**Identifying a crystal with the required net spin moment per atom from among crystals that contain iron**

We require a crystal, from 15 crystals that contain iron, whose net spin moment per atom is 1.37 μB (tolerance 0.08 μB). Each candidate is calculated in turn with GPAW 26.7.0 at the PBE level. The mean nearest-neighbour distance of each candidate is known from earlier calculations and is listed below.

| candidate | mean nearest-neighbour distance (Å) |
|---|---|
| Fe3W (Fm-3m) | 2.5371 |
| FeH2SeO5 (C2/c) | 1.5046 |
| FeCoF4 (Cmmm) | 2.0260 |
| YFe3 (R-3m) | 2.5846 |
| TaFeSe4 (Cmmm) | 2.4445 |
| Fe3Cu5 (Pmm2) | 2.5361 |
| TiFeO3 (R3c) | 1.9442 |
| SrMnFeBiO6 (R3) | 2.0505 |
| VFe2Si (Heusler) | 2.4412 |
| Fe7Ni (C2/m) | 2.4649 |
| FeNi (P2/m) | 2.4978 |
| TaFe3 (Fm-3m) | 2.5599 |
| Fe2Co (Cmme) | 2.4531 |
| Fe3Co2Pt (P4/mmm) | 2.5004 |
| MnFe3Ni4 (I4/mmm) | 2.5304 |

Earlier results for crystals that contain iron show that those with a larger mean nearest-neighbour distance mostly have a larger net spin moment per atom. This guides the choice of candidates.

The first candidate is SrMnFeBiO6, with a net spin moment per atom of 0.80 μB. Next comes VFe2Si, chosen for its larger mean nearest-neighbour distance of 2.4412 Å because the last result was too low, and it yields 0.20 μB. The result for VFe2Si moved away from the target, contrary to the rule of thumb, so the mean nearest-neighbour distance is not the only factor at work. Next comes YFe3, chosen for its larger mean nearest-neighbour distance of 2.5846 Å because the last result was too low, and it yields 1.37 μB. The result lies within tolerance of the target of 1.37 μB, so the search closes with this crystal.